For ScAl2BiO6 (I-42m), runs with PBEsol in VASP were used to locate the pressure that gives a mean nearest-neighbour distance of 1.960 Å ± 0.001 Å. Results exist for the settings 0, 2, 4 and 8 GPa only. Intermediate settings were not computed.

At 4 GPa, the initial calculation yields 1.955 Å. As pressure usually brings the atoms closer together, and the value obtained so far was too low, the search continued with 0 GPa. The result was 1.966 Å. A straight line through the last two runs reaches the target at about 2.2 GPa. The nearest available setting is 2 GPa, which gives 1.960 Å. This is within the tolerance, and the search ends here.

The table below summarises the runs described above, listed in the sequence in which they were made.

```
pressure (GPa),mean nearest-neighbour distance (Å)
4,1.955
0,1.966
2,1.960
```